Minimum direct gap of Ga2AsP (P-4m2) as a function of biaxial strain in the (001) plane

Runs with PBE in VASP 6.6.1 are used to find the biaxial strain in the (001) plane at which Ga2AsP (P-4m2) reaches a minimum direct gap of 0.77 eV. A deviation of up to 0.01 eV is accepted. Runs are possible only at -0.5, 0, +0.5 and +1 %.

We start at -0.5 %. The result is 0.83 eV. The first run at an extreme setting gave a value that was too high. This leaves settings on one side only. We therefore try 0 %. The result is 0.81 eV. Drawing a straight line through the last two results gives about +1.00 %. The nearest setting we can use is +1 %. There the value is 0.69 eV. The last two runs, joined by a straight line, hit the target near +0.33 %. The closest available setting is +0.5 %, which gives 0.77 eV. This falls within the tolerance of the target value, 0.77 eV. The search ends after four runs.